On the biaxial strain in the (010) plane required for a prescribed mean nearest-neighbour distance of TiGeO4 (Cmmm)

The question addressed here is at which biaxial strain in the (010) plane the mean nearest-neighbour distance of TiGeO4 (Cmmm) reaches 1.9403 Å, within 0.0009 Å. It is answered by PBE calculations in CP2K 2026.2. Only the settings -0.5, 0, +0.5 and +1 % are accessible to the calculations.

The first run, at 0 %, gives 1.9346 Å. The current value is too low. It is known that stretching a crystal usually moves its atoms apart. The search therefore moves to +1 %, which yields 1.9460 Å. A straight line through the last two runs reaches the target at about +0.50 %. The nearest available setting, +0.5 %, gives 1.9402 Å. This value meets the target of 1.9403 Å within the tolerance, and no further run is needed.

The runs described above are listed below in the order in which they were performed.

```
strain (%),mean nearest-neighbour distance (Å)
0,1.9346
1,1.9460
0.5,1.9402
```